# Choice of strain along [001] under uniaxial stress for a target refractive index at 193 nm of Ba2TaBiO6 (C2/m)

The aim is to find the strain along [001] under uniaxial stress at which the refractive index at 193 nm of Ba2TaBiO6 (C2/m) reaches 2.569, within 0.009. Calculations with TASK in VASP 6.6.1 are used. The calculations use structures relaxed with HSE06. Runs can be made at -0.75, 0, +0.75 and +1.5 % and at no other settings.

At +0.75 %, the first run yields 2.593. Too high, and the direction is not yet known. A probe at +1.5 % gives 2.548. No available setting reaches the target of 2.569 within tolerance. The results for the neighbouring settings +0.75 % and +1.5 % bracket it, but neither is close enough. The closest is +1.5 %, with 2.548, and a straight line between the two results reaches the target at about +1.15 %.